### Looking through crystals of two elements for a set value of Drude plasma energy

Which of these 12 crystals of two elements comes to a Drude plasma energy of 5.98 eV within 0.20 eV? Candidates are taken one at a time, with PBEsol calculations in the unnamed code.

The table below gives the Fermi velocity of every candidate, taken from earlier calculations.

\begin{tabular}{lrr}
\hline
candidate & structure & mean Fermi velocity (×10⁵ m/s) \\
\hline
VP & NiAs type & 2.4 \\
AgPt & P4/nmm & 4.1 \\
AlAg & I4\_1/amd & 10.1 \\
VMo3 & Immm & 6.7 \\
AlCu3 & I4/mmm & 9.5 \\
ZrB & rock salt & 6.5 \\
AlMo3 & Immm & 3.9 \\
Zr3Si & Cu3Au type & 3.6 \\
NbIn & I4\_1/amd & 3.2 \\
Co2P & antifluorite & 5.0 \\
TaCu2 & P6/mmm & 5.3 \\
TaV & CsCl type & 4.3 \\
\hline
\end{tabular}

The choice is steered by earlier results for crystals of two elements, in which Fermi velocity and Drude plasma energy mostly rise together, a higher Fermi velocity going with a higher Drude plasma energy.

A first run on AlCu3 returns a Drude plasma energy of 8.38 eV. Since that is too high, ZrB is run next for its lower Fermi velocity (6.5 ×10⁵ m/s). It gives 6.80 eV. On a straight line through the last two results, the target would lie at a Fermi velocity of roughly 4.9 ×10⁵ m/s. Among the remaining candidates Co2P comes closest, with 5.0 ×10⁵ m/s. It gives 5.80 eV. This is the crystal we were looking for, so the search stops here.